### Search for the biaxial strain in the (11-20) plane at which AlCuO2 (P6_3/mmc) reaches a target volume per atom

Sought: the biaxial strain in the (11-20) plane at which AlCuO2 (P6_3/mmc) has a volume per atom of 9.426 Å³, within 0.020 Å³. Calculated with PBEsol in the unnamed plane-wave code. No settings other than -3.6, -2.4, -1.2 and 0 % are available for runs.

The search starts at 0 %, with a result of 9.905 Å³. The current value is too high. It is known that stretching a crystal usually gives it more volume. The next setting is therefore -1.2 %, giving 9.739 Å³.

By a straight line through the last two runs, the target lies near -3.5 %. At -3.6 %, the nearest available setting, the result is 9.433 Å³. The result is within the tolerance, and the search stops.